Searching crystals that contain gallium for a wanted effective electron mass

Question for this entry: which of the 12 crystals that contain gallium reaches an effective electron mass of 0.30 mₑ (within 0.02 mₑ)? Each candidate gets its own PBEsol calculation in the unnamed code. From earlier calculations I already have the band gap of each candidate:

```
candidate    structure  band gap (eV)
LiGa2AgSe4         I-4            1.2
AlGa2Sb2As      C222_1            0.4
GaCd2AgSeS3         Cm            0.7
Y2ScGaN4           R3m            0.5
TaGaO4        I4_1/amd            3.7
Ga2Cu2Te3S          C2            0.4
AlGa5As3P3          Cm            1.0
AlGaAg2O4        P-3m1            0.9
GaAgO2            R-3m            0.6
GaInN2          Pmn2_1            0.3
AlGa4As2P3         R3m            1.1
Ba2GaIn3O8          P3            1.6
```

Previous results for crystals that contain gallium link a larger band gap with a larger effective electron mass in most cases, and I choose the next candidate with that in mind.

Candidate 1 is AlGa5As3P3. Result: 0.10 mₑ. To bring the value up I chose LiGa2AgSe4, whose band gap of 1.2 eV is larger. Its result is 0.14 mₑ. That is too low, so next is a crystal with a larger band gap: Ba2GaIn3O8, at 1.6 eV. It gives 0.28 mₑ. This is within tolerance, so the search ends here after three runs.